VMoC (P3m1): adjusting biaxial strain in the (11-20) plane to reach a prescribed in-plane stress

This search seeks the biaxial strain in the (11-20) plane for which VMoC (P3m1) has an in-plane stress of 3.14 GPa, with a tolerance of 0.30 GPa. Each run is a SevenNet-l3i5 calculation performed in SevenNet 0.13.0. Calculations are available only at the following settings: -1, -0.5, +0.5 and +1 %.

The initial setting is -1 %. This gives -3.36 GPa. So far the value is too low. It is known that more stretching needs more tensile stress. The search therefore moves to +0.5 %, and the result is 1.61 GPa. The last two results, joined by a straight line, point to about +0.96 %. Calculation at the nearest available setting, +1 %, returns 3.27 GPa. This value satisfies the tolerance, and the search therefore ends.